## Picking out one of the crystals of space group Pmmm by its longitudinal speed of sound

We're looking among 10 crystals of space group Pmmm for one with a longitudinal speed of sound of 5.798 km/s, give or take 0.100 km/s. Each candidate is calculated with PET-MAD-S 1.6 in UPET, one after the other.

So before starting, here is the mean nearest-neighbour distance of each candidate, as found in earlier calculations.

```
candidate     mean nearest-neighbour distance (Å)
VPdPt                                       2.669
NbVSi2                                      2.538
NbVSiGe                                     2.571
CsPbIF2                                     2.825
Li2Al3Ag3                                   2.679
ZrTa3C4                                     2.241
VMoSi2                                      2.514
NaSc2AgTeSe3                                2.824
ZrTi2VC4                                    2.155
Ag3Pt                                       2.839
```

Among crystals of space group Pmmm, a larger mean nearest-neighbour distance has mostly gone with a lower longitudinal speed of sound in earlier results, so we can use the mean nearest-neighbour distance as a guide. The first candidate is NaSc2AgTeSe3, which gives 4.985 km/s. The result is below the target, so we pick a crystal with a smaller mean nearest-neighbour distance, namely Li2Al3Ag3 at 2.679 Å, and get 4.447 km/s. Against what the rule of thumb suggests, Li2Al3Ag3 takes us further from the target, which shows the mean nearest-neighbour distance isn't the whole story. Since that's too low, we look for a smaller mean nearest-neighbour distance. For VMoSi2 the mean nearest-neighbour distance is 2.514 Å, and the result is 6.703 km/s. A straight line through the last two results puts the target at a mean nearest-neighbour distance of about 2.580 Å. Of the crystals left, NbVSiGe comes nearest with 2.571 Å, and it gives 5.820 km/s. That meets the target of 5.798 km/s within the tolerance, so this crystal is the answer. The search took four runs.